Task: find the strain along [110] under uniaxial stress that gives NiCu2Ag (I-4m2) a transverse strain of 0.5 %, within 0.1 %. The answer comes from LDA calculations done in SIESTA. Runs can only be done at -2.4, -1.2, +1.2 and +2.4 %.

The search starts at +2.4 %. The result is -0.8 %.

So far the result is too low. It is known that a crystal that is stretched in one direction usually shrinks across it. This points to -1.2 % as the next setting, which gives 0.4 %. This result is close enough to the target, so no further run is needed.